The task is to find the thickness of a film with (111) faces at which the mean nearest-neighbour distance of Ta (bcc) reaches 2.711 Å, within 0.009 Å. This is answered by calculations with PBE in GPAW. Only the settings 3.8, 6.7, 9.6 and 12.5 Å are available for the runs.

The first run, at 12.5 Å, gives 2.755 Å. The first run, at the extreme setting, gave a value that was too high, which leaves only one direction open. The run at 9.6 Å comes next and yields 2.731 Å. The change was in the right direction but too small. Moving further, to 6.7 Å, gives 2.706 Å. The result agrees with the target of 2.711 Å within the tolerance, so the search is complete after three runs.